Which of 8 crystals that contain hydrogen has a band gap of 4.20 eV, within 0.10 eV? To find out, the band gap is calculated with LDA in Quantum ESPRESSO, one candidate at a time. All geometries had first been relaxed with r2SCAN+D3(BJ), a different method from the one used here.

The following table lists the known mean atomic mass of each candidate.

| candidate | mean atomic mass (u) |
|---|---|
| HO (P4_12_12) | 8.50 |
| ScHO2 (R-3m) | 19.49 |
| H2O (Cmc2_1) | 6.00 |
| LiHO (P4/nmm) | 7.98 |
| H2C7S6 (P-1) | 18.56 |
| ScHO2 (Cmc2_1) | 19.49 |
| ScHO2 (P6_3/mmc) | 19.49 |
| ZnAg2SiH8 (P3m1) | 26.44 |

The search is guided by earlier results for crystals that contain hydrogen, in which a higher mean atomic mass usually came with a smaller band gap.

1. We begin with ZnAg2SiH8. Its band gap comes out as 0.00 eV.
2. The result lies below the target. We move to a crystal with a lower mean atomic mass, HO (8.50 u), and get 4.11 eV.

This crystal meets the target, and the search stops here.